### Selecting from crystals with the rock-salt structure by Fermi velocity

The question is which of 12 crystals with the rock-salt structure reaches a Fermi velocity of 9.58 ×10⁵ m/s, with a tolerance of 0.30 ×10⁵ m/s. Candidates are calculated individually with revPBE in SIESTA. Earlier calculations provide the volume per atom of all candidates. They are collected in the table below.

| candidate | volume per atom (Å³) |
|---|---|
| HfN | 11.94 |
| SiPb | 26.10 |
| SiGe | 18.66 |
| InSi | 23.20 |
| TiSi | 16.85 |
| TiC | 10.33 |
| ZrC | 13.21 |
| SiSn | 23.36 |
| TaC | 11.32 |
| TiN | 9.76 |
| NiS | 13.42 |
| ZrN | 12.31 |

In earlier results for crystals with the rock-salt structure, the volume per atom and the Fermi velocity mostly rise together: a larger volume per atom comes with a higher Fermi velocity. This is used to select candidates. For the first candidate, ZrN, the Fermi velocity comes out as 10.05 ×10⁵ m/s. The value exceeds the target, so the search moves to a smaller volume per atom. TaC, at 11.32 Å³, gives 9.47 ×10⁵ m/s. This is within the tolerance. The search ends after two runs with this crystal.